### Tuning the density of SrO (rock salt) by pressure

To establish the pressure at which the density of SrO (rock salt) equaled 4.995 g/cm³ to within 0.050 g/cm³, a series of PBE calculations was run in SIESTA 5.4.2. Only the settings 0, 5, 10 and 20 GPa were available for the calculations.

We started at 0 GPa and obtained 4.884 g/cm³. It is known that pressure raises the density. As the current value was too low, 5 GPa was tried next and yielded 5.137 g/cm³. The results for 0 GPa and 5 GPa, adjacent among the available settings, enclosed the target of 4.995 g/cm³, but both missed the tolerance. With 4.884 g/cm³, 0 GPa was the closer of the two. A linear estimate between them located the target near 2.2 GPa.